For a set of 9 crystals that contain aluminium, the task is to find one with a degree of spin polarisation near the Fermi level of 94.0 %, within 2.0 %. Candidates are calculated one by one with WC in FLEUR MaX-R8.1. The calculations used crystal structures that had been relaxed beforehand with r2SCAN. The mean atomic mass is already known for each candidate and is listed in the table below.

```
candidate            mean atomic mass (u)
AlInFe4B4 (Cmmm)                     40.8
MnAl2 (P4/mmm)                       36.3
Mn4Al5Ni (P4/mmm)                    41.3
Mn4Al5Co (P4/mmm)                    41.4
Mn2AlCo4Ge (P4/mmm)                  55.7
Mn5Al4Ga (P4/mmm)                    45.2
Mn3AlC (Pm-3m)                       40.8
AlFe3C (Pm-3m)                       41.3
TaAlCo6 (P-6m2)                      70.2
```

Earlier results for crystals that contain aluminium show that those with a higher mean atomic mass mostly have a higher degree of spin polarisation near the Fermi level. This was used to guide the choice of the next candidate.

The first candidate is AlFe3C, and its degree of spin polarisation near the Fermi level comes out as 61.4 %. Too low, so a crystal with a higher mean atomic mass is tried: Mn2AlCo4Ge, at 55.7 u, which gives 93.7 %. The result matches the target of 94.0 % within the tolerance, so this crystal is the one sought.